This search seeks the biaxial strain in the (001) plane for which the density of Si4Ge4PbC (Imm2) equals 4.91 g/cm³ within 0.01 g/cm³. All runs are r2SCAN calculations in the unnamed code. Only the settings 0, +1, +2 and +3 % are available for calculation.

A first calculation at 0 % gives 5.02 g/cm³.

The last result was too high. The relevant physical fact is that stretching a crystal usually lowers its density. Accordingly, +1 % was chosen next. This run gave 4.96 g/cm³.

From a straight line through the last two results, the target lies at about +1.8 %. The next run is at +2 % and gives 4.91 g/cm³.

This result matches the target of 4.91 g/cm³ within the tolerance. The search ends here, after three runs.